Finding the strain along [001] under uniaxial stress that gives ZnIn4CdSe8 (C2) a target transverse strain

Target: a transverse strain of 0.119 % for ZnIn4CdSe8 (C2), to within 0.020 %, by varying the strain along [001] under uniaxial stress. Calculations were done with PBEsol in VASP. Calculations can only be run at the following settings: -1, -0.5, +0.5 and +1 %.

The first run, at +0.5 %, gives -0.122 %. At this stage the value is too low. Given that a crystal that is stretched in one direction usually shrinks across it, the next setting is -1 %, at 0.244 %. From the last two runs, a linear estimate gives roughly -0.49 %. The run at -0.5 %, the closest available, yields 0.122 %. This is close enough to 0.119 %, and the search ends after three runs.